### A search over crystals of space group I-4m2 for a given elastic constant C12

Which of the 13 crystals of space group I-4m2 reaches an elastic constant C12 of 28 GPa, within 5 GPa? The candidates are calculated in turn with PET-OMat-S, using UPET 0.3.1.

For each candidate, the volume per atom has already been calculated. These values are collected in the following table.

<table>
<tr><th>candidate</th><th>volume per atom (Å³)</th></tr>
<tr><td>Hg5TeSe4</td><td>32.016</td></tr>
<tr><td>Ga2SbAs2P</td><td>26.050</td></tr>
<tr><td>Al2GaAsN2</td><td>14.450</td></tr>
<tr><td>Al3BiSb2</td><td>31.279</td></tr>
<tr><td>FePdB2</td><td>9.281</td></tr>
<tr><td>In5As2N3</td><td>20.788</td></tr>
<tr><td>ScAl2N3</td><td>11.914</td></tr>
<tr><td>Si5Sn</td><td>22.622</td></tr>
<tr><td>Ga2InAs3</td><td>25.709</td></tr>
<tr><td>GaCu4AsO8</td><td>11.604</td></tr>
<tr><td>NbAlAgRu</td><td>16.101</td></tr>
<tr><td>NiPtGe</td><td>15.442</td></tr>
<tr><td>CdHg4S5</td><td>26.806</td></tr>
</table>

Since earlier results for crystals of space group I-4m2 show that a larger volume per atom mostly comes with a lower elastic constant C12, the candidates are chosen with this in mind.

1. The search opens with In5As2N3. Its elastic constant C12 is 50 GPa.
2. The result exceeds the target. The next candidate therefore has a larger volume per atom: Si5Sn (22.622 Å³), which gives 29 GPa.

This crystal is therefore the one that was sought, and the search ends here.